How the lattice parameter c of MoP2 (C2/m) depends on share of P replaced by As

At what share of P replaced by As does the lattice parameter c of MoP2 (C2/m) come to 7.580 Å, to within 0.010 Å? I looked for it with PET-MAD-S 1.6, run in UPET. I can only run it at 0, 25, 50, 75 and 100 %.

The first run, at 0 %, gives 7.451 Å.
Since the first run already used a setting at the end of the range, there was nowhere to go but back. Its value had been too low. I moved to 50 %. That run gives 7.580 Å.
This is close enough to 7.580 Å. The search ends after two runs.